The aim is to find which of 13 point defects in crystals that contain indium has a maximum gap near the Fermi level of 0.40 eV, within 0.05 eV. The maximum gap near the Fermi level is calculated for one candidate at a time with PBE in Quantum ESPRESSO. The distance to the site's neighbours of each candidate is known from earlier calculations and is listed in the table below.

```
candidate  crystal structure                      defect  mean distance to neighbours (Å)
In2O3                   R-3c  Sn-doped, cell of 30 atoms                           2.1445
AlGaInP3                P3m1   S-doped, cell of 24 atoms                           2.5685
AlInCu2O4              P-3m1  Si-doped, cell of 32 atoms                           1.8910
YGa6InN8               P-42m  Zn-doped, cell of 32 atoms                           2.0716
Al2InN3               Cmc2_1                     5.56% C                           1.9839
Al3InN4                   Pm  Sc-doped, cell of 32 atoms                           2.0684
AlGaIn2O6                 R3  Hg-doped, cell of 40 atoms                           2.2861
Sc2InN3                P-3m1  Al-doped, cell of 36 atoms                           2.1596
Al4GaInN6               P3m1  Mg-doped, cell of 48 atoms                           2.0616
AlInSbP                  R3m   S-doped, cell of 28 atoms                           2.5922
GaInO3                   R-3  Sn-doped, cell of 40 atoms                           2.1057
GaInAsP                  R3m                    14.3% Zn                           2.4185
Y2ScInN4                Pmmm   O-doped, cell of 32 atoms                           2.4852
```

The next candidate was chosen using a trend from earlier results for point defects in crystals that contain indium: a larger distance to the site's neighbours mostly goes with a smaller maximum gap near the Fermi level. The first candidate is Mg-doped Al4GaInN6, and its maximum gap near the Fermi level comes out as 1.64 eV. The value lies above the target. The next candidate, S-doped AlGaInP3, has a larger distance to the site's neighbours of 2.5685 Å and gives 1.12 eV. Since the value is too high, the next candidate is S-doped AlInSbP, with a larger distance to the site's neighbours of 2.5922 Å. Its result is 0.40 eV. S-doped AlInSbP meets the target with 0.40 eV, after three runs.